For Si2GeN4 (Cc), find the biaxial strain in the (001) plane that gives a band gap of 3.45 eV, to within 0.01 eV. You compute each setting with PBE+D3 in Quantum ESPRESSO. The structures come from an earlier relaxation with PBEsol, not with the method used here. You can run the calculation only at -2, -1, 0, +1 and +2 %.

The first run, at 0 %, gives 3.32 eV.

Too low, and with only one point you cannot tell the direction. The next run, at −2 %, gives 3.46 eV.

That meets the target within the tolerance. The search ends here, after two runs.